The question is which of 13 crystals that contain hafnium reaches a minimum direct gap of 3.247 eV, within 0.200 eV. Each candidate is calculated in turn, with r2SCAN+rVV10 in the unnamed plane-wave code.

Known values of volume per atom from earlier calculations are given in the table for each candidate.

| candidate | structure | volume per atom (Å³) |
|---|---|---|
| Li4HfCO6 | C2 | 10.538 |
| ZrHf2Se5S | P3m1 | 24.864 |
| HfSeS | C2/m | 23.869 |
| Hf2SnSe6 | P-3m1 | 25.627 |
| HfTi2GeS8 | Pmm2 | 21.321 |
| HfTiO4 | Pmmn | 10.362 |
| HfZnO3 | R-3 | 11.420 |
| HfTiPb2O6 | P4/mmm | 13.022 |
| BaHfAl2O6 | P4/mmm | 10.342 |
| Sr2ZrHfO6 | P4mm | 14.029 |
| Lu2Hf2O7 | Fd-3m | 12.538 |
| HfZn2SnO6 | R3 | 11.362 |
| SrHfAl2O6 | R32 | 10.095 |

Among crystals that contain hafnium, a larger volume per atom mostly goes with a smaller minimum direct gap, according to earlier results. We use this to choose the next candidate. Run 1 is for SrHfAl2O6. It gives 4.382 eV. This is too high. The next choice is HfTiPb2O6, whose volume per atom is larger, at 13.022 Å³. It gives 1.989 eV. A straight line through the last two results puts the target at a volume per atom of about 11.483 Å³. Closest among those left is HfZnO3 (11.420 Å³), which gives 4.865 eV. A straight line through the last two results puts the target at a volume per atom of about 12.321 Å³. Of the candidates left, Lu2Hf2O7 comes nearest with 12.538 Å³, and it gives 3.108 eV. This is the crystal we were looking for. No further candidate is needed.